# Candidates with a given ionisation energy from films with (11-20) faces

The target is an ionisation energy of 5.336 eV, with a tolerance of 0.060 eV, among 12 films with (11-20) faces. Each candidate is calculated in turn with WC in Quantum ESPRESSO 7.5. All structures were first relaxed with PBEsol, and these relaxed structures were used here.

From earlier calculations, the candidates have the following values of the band gap.

\begin{tabular}{lrrr}
\hline
candidate & crystal structure & film & band gap (eV) \\
\hline
MgZn3CdSe5(11-20) & R3m & 8.2 Å & 1.924 \\
Si5Ge(11-20) & P3m1 & 7.8 Å, H-capped & 1.106 \\
MgZnO2(11-20) & P3m1 & 9.8 Å & 2.069 \\
Zn4TeSe2S(11-20) & P3m1 & 10.0 Å & 1.649 \\
In2PN(11-20) & P3m1 & 9.5 Å & 0.314 \\
MgCdTeS(11-20) & – & 8 Å, Te at the surface & 1.328 \\
Hg5Se4S(11-20) & R3m & 6.5 Å & 0.676 \\
MgCdS2(11-20) & – & 8 Å, S at the surface & 2.363 \\
Ge2SnSe2S(11-20) & P3m1 & 7.9 Å & 0.801 \\
CdZnS2(11-20) & P3m1 & 7.9 Å & 2.154 \\
YCuSO(11-20) & R3m & 11.4 Å & 1.517 \\
Pb2SeS(11-20) & R-3m & 8.5 Å & 1.138 \\
\hline
\end{tabular}

For films with (11-20) faces, earlier results suggest that the ionisation energy is mostly higher where the band gap is larger. Candidates are chosen with this in mind.

1. First in line is MgCdTeS(11-20), with an ionisation energy of 5.045 eV.
2. Too low. The search turns to YCuSO(11-20), whose band gap of 1.517 eV is larger, and finds 3.983 eV.
3. This does not fit the rule of thumb: the result for YCuSO(11-20) is further from the target, showing that band gap alone does not settle it. The search continues. Since the value is below the target, a candidate with a larger band gap is chosen: CdZnS2(11-20), at 2.154 eV. Its result is 6.117 eV.
4. A linear estimate from the last two results gives a band gap of about 1.921 eV. With 1.924 eV, MgZn3CdSe5(11-20) is the closest of the remaining crystals, and it yields 5.833 eV.
5. Drawing a straight line through the last two points, the target lies near a band gap of 1.521 eV. The closest candidate left is Zn4TeSe2S(11-20), at 1.649 eV, with a result of 5.343 eV.

The search ends here, since this crystal meets the target of 5.336 eV.